**Strain along [001] under uniaxial stress and the band gap of NaCl (rock salt)**

Target: a band gap of 4.99 eV ± 0.01 eV for NaCl (rock salt), by adjusting the strain along [001] under uniaxial stress. Calculations: LDA, CP2K. Settings available for runs: -1, 0, +1 and +2 %. Intermediate values are not covered.

A first run at -1 % yields 5.02 eV. +1 % is tried next and gives 4.95 eV. It was the only direction left, because the first run used an extreme setting and its value was too high. The last two runs, joined by a straight line, point to about -0.1 %. The closest setting we can use is 0 %, giving 4.99 eV. This matches the target of 4.99 eV within tolerance. The search stops after three runs.